The question was which of 9 crystals of space group R3m had a minimum direct gap of 1.5 eV, within 0.1 eV. The minimum direct gap was calculated for one candidate at a time with PBE in VASP 6.6.1.

The following table lists the volume per atom of every candidate, as obtained in earlier calculations.

| candidate | volume per atom (Å³) |
|---|---|
| Si4GeSnN8 | 9.57 |
| MgZnSe2 | 25.24 |
| Ga5As4P | 23.14 |
| AlAuAsBr | 26.76 |
| Pb5Te3Se2 | 43.68 |
| Al6GaP7 | 20.86 |
| ZrTiSn2O6 | 13.93 |
| TiZnSeC | 18.11 |
| ScAuSeS | 20.68 |

Among crystals of space group R3m, a larger volume per atom had mostly gone with a smaller minimum direct gap in earlier results. The choice was guided by this.

First, ZrTiSn2O6 was taken, giving a minimum direct gap of 2.3 eV. Too high. The search moved to a larger volume per atom and chose MgZnSe2, at 25.24 Å³, which gave 1.5 eV. The crystal therefore met the requirement, and the search stopped here.